Among 16 crystals of space group P-42m, a crystal is sought with an effective electron mass of 0.14 mₑ, within a tolerance of 0.03 mₑ. The effective electron mass of each candidate is calculated in turn with r2SCAN, using GPAW 26.7.0. Earlier calculations provide the band gap for every candidate, as given in the following table.

| candidate | band gap (eV) |
|---|---|
| BaCa3Zr4O12 | 4.297 |
| Cd4TeSe2S | 0.936 |
| Cd4Te2SeS | 0.911 |
| ZnIn2Se4 | 1.378 |
| Ba3CaZr4O12 | 3.964 |
| AlIn7P8 | 1.324 |
| NaLiTiCu2Se4 | 1.465 |
| Si14GeSn | 0.505 |
| CaCdHg6S8 | 0.608 |
| ScAl2GaN4 | 3.498 |
| ZnIn2S4 | 1.951 |
| CaZn6CdS8 | 2.463 |
| AlGaIn2As4 | 0.756 |
| Al2GaInN4 | 2.383 |
| In2CdSe4 | 1.346 |
| Al4Bi2SbAs | 0.798 |

For crystals of space group P-42m, earlier results suggest that a larger band gap usually accompanies a larger effective electron mass, and the candidates are chosen with this in mind.

1. The search begins with AlGaIn2As4, whose effective electron mass is calculated to be 0.06 mₑ.
2. Since the value falls short of the target, the next candidate should have a larger band gap. The choice falls on Cd4Te2SeS (0.911 eV), which gives 0.10 mₑ.
3. The result lies below the target. A candidate with a larger band gap is therefore selected, namely AlIn7P8, at 1.324 eV, and its calculation yields 0.10 mₑ.
4. Being too low, this value points to a crystal with a larger band gap. ZnIn2Se4, with 1.378 eV, is calculated next and gives 0.14 mₑ.

This crystal is therefore the one sought, and the search ends.